Among 9 crystals of three elements, the workflow searches for one with a density of 2.6 g/cm³ within 0.3 g/cm³. The density is obtained from PBEsol calculations in VASP, one candidate at a time. The candidates are listed below together with their mean atomic mass, which does not need to be calculated.

```
candidate	mean atomic mass (u)
YSc5N6 (P4/mmm)	33
NaLi7O4 (P-43m)	11
LiGa2Ir (Heusler)	85
AlFe3Ge (Pm-3m)	53
BaRh2Ge2 (I4/mmm)	98
Na3GaO3 (C2/m)	27
LiGa2Pt (Heusler)	85
MgAgBi (half-Heusler)	114
LiAg2O6 (P321)	35
```

Among crystals of three elements, a higher mean atomic mass has mostly gone with a higher density in earlier results. This trend guides the choice of candidates.

For the first candidate, LiAg2O6, the calculation gives 5.7 g/cm³. The last result exceeds the target, so NaLi7O4 is calculated next, with a lower mean atomic mass of 11 u. It gives 2.1 g/cm³. The last result falls short of the target, so Na3GaO3 is calculated next, with a higher mean atomic mass of 27 u. It gives 3.3 g/cm³. The search over three runs did not find the crystal it was looking for. Based on the guiding rule and the values obtained, its mean atomic mass should lie between 11 u and 27 u. No untried candidate falls in this window. The value closest to the aim was 2.1 g/cm³, for NaLi7O4.